# Screening crystals that contain bromine for a given band gap

The aim is to find which of 11 crystals that contain bromine has a band gap of 4.135 eV, within 0.200 eV. The band gap is calculated with MS2 in GPAW, one candidate at a time. The atomic positions and cell shapes were optimized in advance with another method, PBEsol. The mean atomic mass of each candidate is already known and is listed in the table below.

```
candidate                   mean atomic mass (u)
Ca2Br3Cl (Pm)                              59.22
NaBrF2 (R-3m)                              35.22
Au2BrCl (Amm2)                            127.32
Cs2CdSnBr5Cl (Amm2)                        93.19
Ca2BrCl3 (Pm)                              44.40
In3IBr2 (P-6m2)                           105.19
K3IBr2 (P-6m2)                             67.33
CaBrCl (P2/m)                              51.81
RbAuBr4 (P2_1/c)                          100.34
Ag3IBr2 (P-6m2)                           101.72
TlPbBr3 (cubic perovskite)                130.26
```

Earlier results for crystals that contain bromine indicate that the mean atomic mass and the band gap mostly move in opposite directions. Candidates with a higher mean atomic mass are therefore expected to have a smaller band gap.

The first candidate is Au2BrCl, whose band gap comes out as 0.000 eV. Because the last result is too low, the search moves to a crystal with a lower mean atomic mass, namely Ca2Br3Cl (59.22 u). The result is 5.195 eV. A linear estimate from the last two results suggests a mean atomic mass of roughly 73.12 u. The closest remaining candidate is K3IBr2 (67.33 u), which yields 4.234 eV. This is close enough to the target of 4.135 eV, and the search among the crystals ends here.